## Finding the pressure at which LiZnP (half-Heusler) attains a chosen change in volume per atom

I sought the pressure at which the change in volume per atom of LiZnP (half-Heusler) reaches −12.2 % within 0.4 %, using PBEsol calculations in VASP. Calculations can be carried out only at the following settings: 3, 6, 9 and 12 GPa.

The initial calculation at 6 GPa resulted in −7.0 %.

The result is too high, but one point cannot show the direction of change, so I added a run at 9 GPa. This gave −9.7 %.

The last two runs, joined by a straight line, point to about 11.8 GPa. At 12 GPa, the closest available setting, I obtained −12.1 %.

With this value inside the tolerance, I stopped the search after three runs in total.

The complete sequence of runs described above is listed in the following table.

| pressure (GPa) | change in volume (%) |
|---|---|
| 6 | −7.0 |
| 9 | −9.7 |
| 12 | −12.1 |